## Workflow record: lattice parameter c of Co3Ni2Si10 (C2/m) controlled by share of Si replaced by Al

This search looked for the share of Si replaced by Al that brought the lattice parameter c of Co3Ni2Si10 (C2/m) to 9.3627 Å, with a tolerance of 0.0010 Å, using MACE-MPA-0 in MACE. Only the settings 0, 3.33, 5 and 10 % were available for the runs.

The first run, at 3.33 %, gave 9.3589 Å.

Being too low, the first result alone did not indicate which way to move. A second run at 5 % gave 9.3650 Å.

The workflow stopped without success. Neither 3.33 % nor 5 %, adjacent among the available settings, gave a result within the tolerance, although the target of 9.3627 Å lay between them. 5 % was the closer, giving 9.3650 Å. A linear estimate put the matching setting at about 4.4 %.